The task is to find the share of In replaced by Ga that brings the lattice parameter c of In2AsP (P-4m2) to 5.9519 Å within 0.0200 Å. To this end, calculations were performed with PBE in the unnamed code. The available settings are limited to 0, 25, 50, 75 and 100 %, and calculations at intermediate values are not possible.

The initial run was made at 0 % and produced 6.0803 Å. The first run used the setting at one end of the range, and its value came out too high. That leaves only the settings on one side, so 25 % is tried next. It gives 5.9549 Å. The target of 5.9519 Å is thus reached at 25 %, where the value is 5.9549 Å.